**Finding a crystal with a chosen maximum zone-centre phonon frequency without LO shift among crystals that contain zinc**

The question: which of 8 crystals that contain zinc has a maximum zone-centre phonon frequency without LO shift of 264.24 cm⁻¹, within 6.00 cm⁻¹? The maximum zone-centre phonon frequency without LO shift is calculated with PBEsol in the unnamed plane-wave code, one candidate at a time.

For each candidate, earlier calculations provide the volume per atom. These values are collected below.

```
candidate,volume per atom (Å³)
Zn2Cd2SeS3 (R3m),22.7
MgZn3SeS3 (R3m),20.8
Li6ZnAg (R-3m),16.1
ScZnAsSe (R3m),25.0
Zn2CdHgS4 (R3m),22.0
Zn2Cd3Te5 (R3m),31.6
ZnCu2PbSe4 (I-4),23.4
TiZn2 (cubic Laves),14.4
```

Earlier results on crystals that contain zinc help here. Where the volume per atom is larger, the maximum zone-centre phonon frequency without LO shift is mostly lower. The next candidate is chosen on this basis.

1. Starting with TiZn2, we obtain 333.27 cm⁻¹.
2. The result is too high. Zn2CdHgS4 has a larger volume per atom, namely 22.0 Å³. It comes out at 331.04 cm⁻¹.
3. The last result is too high. So the next candidate has a larger volume per atom: Zn2Cd3Te5, at 31.6 Å³. It gives 185.83 cm⁻¹.
4. The linear estimate from the last two results is a volume per atom of about 26.4 Å³. Among the remaining candidates, ScZnAsSe is nearest, with 25.0 Å³. The result is 273.97 cm⁻¹.

The search ends here without a match. From the results so far and the rule that guided the search, the wanted crystal should have a volume per atom between 25.0 Å³ and 31.6 Å³. None of the untried candidates has a volume per atom in that range. The closest result was that of ScZnAsSe, at 273.97 cm⁻¹.